**Search for a target effective hole mass among crystals of two elements**

To identify which of 16 crystals of two elements has an effective hole mass of 1.598 mₑ within 0.050 mₑ, we compute the effective hole mass of individual candidates sequentially with LDA in FLEUR. The crystal structures entering these calculations had been optimized with PBEsol.

Earlier calculations provide the band gap for every candidate, as summarised in the following table.

```json
[
  {"candidate": "PbCl2 (fluorite)", "band gap (eV)": 3.116},
  {"candidate": "CdF2 (fluorite)", "band gap (eV)": 2.769},
  {"candidate": "GeC (R-3m)", "band gap (eV)": 0.469},
  {"candidate": "BP (zinc blende)", "band gap (eV)": 1.171},
  {"candidate": "BaS (rock salt)", "band gap (eV)": 1.972},
  {"candidate": "BaSe (rock salt)", "band gap (eV)": 1.793},
  {"candidate": "NaBr (rock salt)", "band gap (eV)": 3.841},
  {"candidate": "CaO (rock salt)", "band gap (eV)": 3.469},
  {"candidate": "SrO (rock salt)", "band gap (eV)": 3.150},
  {"candidate": "CsH (rock salt)", "band gap (eV)": 1.875},
  {"candidate": "GaN (wurtzite)", "band gap (eV)": 1.949},
  {"candidate": "BP (wurtzite)", "band gap (eV)": 0.870},
  {"candidate": "BAs (zinc blende)", "band gap (eV)": 1.123},
  {"candidate": "Li2Te (antifluorite)", "band gap (eV)": 2.343},
  {"candidate": "PbF2 (Pnma)", "band gap (eV)": 4.151},
  {"candidate": "BN (zinc blende)", "band gap (eV)": 4.349}
]
```

Earlier results for crystals of two elements show that those with a larger band gap mostly also have a larger effective hole mass. This tendency guides the choice of candidates. The initial candidate, GaN, returns an effective hole mass of 0.417 mₑ. This result is too low, so a crystal with a larger band gap is chosen next: PbF2, with a band gap of 4.151 eV. It gives 1.615 mₑ. This identifies the crystal sought, and no further candidates need to be examined.